Among 13 crystals of space group R-3m that contain fluorine, we seek one whose density equals 4.847 g/cm³ within 0.200 g/cm³, evaluating the candidates one after another with SevenNet-0 in SevenNet.

The mean atomic mass is already known for every candidate and is listed in the table below.

```
candidate   mean atomic mass (u)
LiSbF4                     34.12
CaReF6                     42.53
KHF2                       19.53
RbIF2                      62.59
NaLiP2F12                  19.99
PtPbF6                     64.53
ScHgF4                     53.59
SrReF6                     48.48
LiTlF4                     47.89
BaReF6                     54.69
LuAgF4                     59.81
NaLiSb2F12                 31.34
CsKF2                      52.50
```

Previous results for crystals of space group R-3m that contain fluorine suggest that their density mostly rises with the mean atomic mass, being higher where the mean atomic mass is higher. This relation guided which candidates were tried.

The first candidate is NaLiP2F12, whose density comes out as 2.405 g/cm³. The value falls short of the target, so the next candidate has a higher mean atomic mass. This is CaReF6, with 42.53 u, and it gives 5.303 g/cm³. A linear estimate from the last two results places the target near a mean atomic mass of 38.98 u, so we take LiSbF4, the closest remaining candidate at 34.12 u, which yields 4.282 g/cm³. After three runs, no untried candidate remains with a mean atomic mass between 34.12 u and 42.53 u, which is the interval where the results and the guiding rule place the wanted crystal. Of the crystals computed, CaReF6 came closest, with 5.303 g/cm³.